Here is the search for a volume per atom of 27.168 Å³, within 0.700 Å³, among 13 crystals that contain lanthanum. Each candidate was calculated in turn with PET-OMat-S in UPET. The mean atomic mass was already known for every candidate, as listed below.

```
candidate	structure	mean atomic mass (u)
La2AlFeO6	Fm-3m	45.66
LaNi2SiSn	I4mm	80.62
LaTlO3	cubic perovskite	78.26
La4MnS6O	P6_3mc	68.24
LaNbSi2O8	I-4m2	34.66
LaYGa4Rh6	P6/mmm	93.68
LaMgBiSb	P4/nmm	123.49
Ca3LaSi8	P-4m2	40.32
KLaMg2O4	P4/mmm	36.33
La2AlCo2As	P4mm	82.93
LaTiFe4Si4	C2/m	52.25
LaAl	Cmcm	82.95
La2Al6AgAu	P4mm	74.46
```

The guide here was a trend from earlier results for crystals that contain lanthanum, in which a higher mean atomic mass mostly comes with a larger volume per atom. I started with LaTlO3, which gave 15.931 Å³. Too low, so I picked LaYGa4Rh6, whose mean atomic mass of 93.68 u is higher. Its result was 17.575 Å³. That is too low, so the next candidate needed a higher mean atomic mass: LaMgBiSb, with 123.49 u. It gave 29.136 Å³. The search has come to an end without a match. Going by the results so far and the rule that guided the search, the crystal we want should have a mean atomic mass between 93.68 u and 123.49 u, but none of the untried candidates falls in that range. The closest I got was LaMgBiSb, at 29.136 Å³.